# How the pressure changes the volume per atom of AlGaIn2S6 (P-6m2)

Here is our question. At which pressure does the volume per atom of AlGaIn2S6 (P-6m2) reach 20.06 Å³, within 0.03 Å³? We answer it with PBEsol calculations in GPAW. Keep in mind that only a few settings are available. They are 0, 1, 2 and 3 GPa.

We begin at 0 GPa. The first run gives 20.74 Å³. The current value is too high. Here the physics helps, since pressure lowers the volume per atom. The next setting is therefore 2 GPa. It gives 20.28 Å³. Draw a straight line through the last two runs. It reaches the target at about 3.0 GPa. The nearest available setting is 3 GPa, which gives 20.07 Å³. The result is close enough to the target of 20.06 Å³. We can stop the search now.